Our goal: tune the strain along [001] under uniaxial stress until the uniaxial stress of HfNbPb2O6 (P4/mmm) comes to -2.45 GPa, to within 0.20 GPa. Each run is a MACE-MPA-0 calculation done in MACE. The list of possible settings is short: -1, -0.5, +0.5 and +1 %. Nothing outside that list can be run.

First we try -0.5 %. The result is -1.17 GPa. The result is too high. It helps to recall that more stretching needs more tensile stress. Following that, we try -1 %, which gives -2.41 GPa. Close enough, so no further runs are needed.